Calculations (PBE, VASP 6.6.1) are used to find at which pressure the lattice parameter c of Zr2HfTiO8 (P-4m2) equals 10.391 Å, to within 0.020 Å. Calculations can be carried out at 0, 4, 8 and 16 GPa and at no other settings.

The search begins at 8 GPa, which gives 10.272 Å. Because pressure usually shortens the lattice parameters, and the value obtained so far is too low, the search was moved to 4 GPa. This run gave 10.382 Å. The result lies within the tolerance of the target, so the search was ended after two runs.